The biaxial strain in the (001) plane is sought at which BaSe (rock salt) has a band gap of 1.709 eV, with a tolerance of 0.004 eV. Calculations with PBEsol in GPAW decide the question. Runs can be performed at -1.5, -0.75, 0, +0.75 and +1.5 %, and at no other setting.

The search begins at 0 %, where the value obtained is 1.747 eV.

This is too high. A single run does not show the direction of change, so a second run is made at -0.75 %, giving 1.708 eV.

The result lies within the tolerance, so the search ends here.

Exact 1.709 eV: about -0.731 %, by interpolation between runs.